We want to find the biaxial strain in the (100) plane at which Ce2BiO2 (I4/mmm) has a strain normal to the plane of -2.13 %, allowing a tolerance of 0.20 %. The calculations use PET-OMat-S in UPET 0.3.1. The calculations are restricted to the following settings: -3, -1.5, +1.5 and +3 %.

The initial setting is -3 %, and it gives 1.67 %. Because a crystal that is stretched in a plane usually gets thinner across it, a result that is too high tells us which side of the range to try next. We therefore choose +1.5 % and obtain -1.17 %. Based on a linear estimate through the last two runs, the target should lie at about +3.0 %. At +3 %, the nearest available setting, the result is -2.10 %. This lies within the tolerance, which completes the search.

The complete set of runs, in order of execution, is given in the table that follows.

| strain (%) | normal strain (%) |
|---|---|
| -3 | 1.67 |
| 1.5 | -1.17 |
| 3 | -2.10 |